Adjustment of biaxial strain in the (0001) plane to set the in-plane stress of GaBP2 (R3m)

For GaBP2 (R3m), the biaxial strain in the (0001) plane is adjusted until the calculated in-plane stress lies within 0.5 GPa of 4.6 GPa. All runs use PBE+D4 in CP2K. Calculations are available only at the following settings: -2, -1, +1 and +2 %.

The search begins at -2 %, where the value obtained is -5.3 GPa. The current result is too low, and more stretching needs more tensile stress. The search therefore moves to -1 %. Result: -2.6 GPa. The linear estimate based on the last two runs is +1.7 %. At +2 %, the nearest setting available, the result is 4.4 GPa. With this result the target of 4.6 GPa is reached within the tolerance, and the search stops.